# Choosing the strain along [001] under uniaxial stress for a set mean nearest-neighbour distance in Ba2ZrTiO6 (P4/mmm)

This search looks for the strain along [001] under uniaxial stress that gives Ba2ZrTiO6 (P4/mmm) a mean nearest-neighbour distance of 2.177 Å ± 0.001 Å. The runs are made with rigid-ion Morse in LAMMPS. The available settings are limited to -1.5, -1, -0.5 and 0 %.

The search begins at 0 %, which gives 2.181 Å. So far the value is too high. It is known that stretching a crystal usually moves its atoms apart. This points to -1 % as the next setting. The result is 2.175 Å. Joined by a straight line, the last two runs reach the target at about -0.67 %. So the next run is at -0.5 %, the nearest setting available. It gives 2.178 Å. This lies within the tolerance. The search ends after three runs.

Each run above appears in the table below. The rows follow the order of the runs.

```
strain (%)  mean nearest-neighbour distance (Å)
0                                         2.181
-1                                        2.175
-0.5                                      2.178
```